Among 12 crystals with the rock-salt structure, we look for one with a longitudinal speed of sound of 6.962 km/s, to within 0.200 km/s. Candidates are calculated one after another with SevenNet-0 in SevenNet. Earlier calculations give the volume per atom of each candidate:

| candidate | volume per atom (Å³) |
|---|---|
| ScBi | 27.636 |
| MoC | 10.494 |
| SmS | 22.768 |
| PbTe | 35.407 |
| HfGe | 20.016 |
| LiCl | 16.944 |
| GeTe | 27.111 |
| ScAs | 20.724 |
| ZrN | 12.293 |
| ZrAs | 20.581 |
| MgSe | 20.942 |
| SnTe | 32.907 |

For crystals with the rock-salt structure, earlier results link volume per atom and longitudinal speed of sound: where the volume per atom is larger, the longitudinal speed of sound is mostly lower. This trend guides the choice.

1. We start with LiCl and obtain 5.873 km/s.
2. Below the target: the next choice is MoC, with a smaller volume per atom of 10.494 Å³, giving 6.886 km/s.

This crystal is the one sought, and the search ends.